In this example, the question is at which biaxial strain in the (0001) plane the volume per atom of Si4Ge (R-3m) reaches 20.51 Å³, within 0.02 Å³. To answer it, we run calculations with Tersoff in LAMMPS. Before you choose, check which settings are available. The calculations exist only for -1.5, -1, -0.5 and 0 %.

Our first try is at −0.5 %, and it gives 20.36 Å³. So far the value is too low. Since stretching a crystal usually gives it more volume, the next setting should lie on the side this points to, so we try 0 %. It gives 20.52 Å³. That is within the tolerance of the target, so the search is finished.